The question here is which strain along [100] under uniaxial stress brings the uniaxial stress of NiPt7Si6Ge2 (Pm) to -0.71 GPa, with a tolerance of 0.10 GPa. The runs were done with SevenNet-0 in SevenNet. Runs are possible only at the following settings: -1.6, -0.8, +0.8 and +1.6 %.

The first run, at +1.6 %, gives 1.16 GPa. The current result is too high. We know that more stretching needs more tensile stress, so we move to +0.8 %, and the value there is 0.61 GPa. A linear estimate from the last two runs puts the target near -1.12 %. We run at -0.8 %, the closest setting available, and get -0.67 GPa. The result lies within the tolerance, and the search is done after three runs.